### Identification of a crystal with a specified effective hole mass among crystals that contain nitrogen

For 12 crystals that contain nitrogen, the task is to find one whose effective hole mass equals 1.15 mₑ within 0.04 mₑ, by calculating the effective hole mass of single candidates in CP2K 2026.2 with PBE+D3(BJ).

Earlier calculations provide the band gap for every candidate, as shown below.

```
candidate          band gap (eV)
InB5Sb3N3 (C2)             0.481
AlB5P3N3 (C2)              1.234
Zn4SiGeSn2N8 (P1)          1.307
Ga2InN3 (I-4m2)            0.575
B2PN (P-4m2)               0.536
AlB5As3N3 (C2)             0.994
Zn2GeSnN4 (Pc)             0.946
ZnPbNCl (P3m1)             1.362
Al2Ga3InN6 (Cm)            1.830
InAlN2 (P-4m2)             1.134
MgZn3Si4N8 (P1)            3.428
B4PN3 (Pmm2)               1.298
```

Earlier results for crystals that contain nitrogen show that those with a larger band gap mostly have a larger effective hole mass. This is used to guide the choice of candidates.

AlB5P3N3 was calculated first and yielded 0.55 mₑ. Being below the target, the result points to a larger band gap. For MgZn3Si4N8 (band gap 3.428 eV), the calculation gave 1.13 mₑ. The value falls within the tolerance, so the search was stopped at this crystal.